The aim is to find, among 11 crystals of space group P-6m2 that contain cobalt, one with a formation energy of -0.1726 eV/atom, within 0.0100 eV/atom. Candidates are calculated one by one with PBEsol in VASP 6.6.1. From earlier calculations, the candidates have the following mean nearest-neighbour distances:

| candidate | mean nearest-neighbour distance (Å) |
|---|---|
| Ga6CoCu | 2.504 |
| DyFeCo4 | 2.462 |
| CoRu2Mo | 2.572 |
| CoNi2Pd | 2.451 |
| Co2Pt2SiGe | 2.450 |
| Co3Rh | 2.460 |
| Co2Ni2SiGe | 2.310 |
| Co3Ni | 2.434 |
| Cr2Co2SiGe | 2.351 |
| Co2Pd2SiGe | 2.429 |
| TiAl6Co | 2.503 |

In earlier results for crystals of space group P-6m2 that contain cobalt, those with a larger mean nearest-neighbour distance mostly have a higher formation energy. The choice of candidate follows this trend.

Candidate one is Co2Ni2SiGe, at -0.3839 eV/atom.

The value falls short of the target, which points to a larger mean nearest-neighbour distance. Co2Pd2SiGe, with 2.429 Å, gives -0.2399 eV/atom.

By a linear estimate from the last two results, the target lies near a mean nearest-neighbour distance of 2.485 Å. The closest candidate left is TiAl6Co (2.503 Å), which yields -0.1779 eV/atom.

That matches the target of -0.1726 eV/atom, so this is the crystal sought. The search ends after three runs.